A worked example: the band gap of MgCN2 (R-3m) as a function of the share of Mg replaced by Zn

In this example, the question is at which share of Mg replaced by Zn the band gap of MgCN2 (R-3m) reaches 6.71 eV, within 0.10 eV. To answer it, we run calculations with DD-RSH-CAM in VASP. As a preparation step, all crystal structures were relaxed with r2SCAN. For this question, the allowed settings are 0, 33.3, 66.7 and 100 %. A run at any other setting is not possible.

The first calculation, at 100 %, gives 4.61 eV.

With the first run at the end of the range and its value too low, the settings on one side are all that is left. The run with 33.3 % gives 5.89 eV.

The last step went the right way but not far enough, so we go further, to 0 %. This gives 6.75 eV.

Here the result matches the target of 6.71 eV within the tolerance, and the search ends.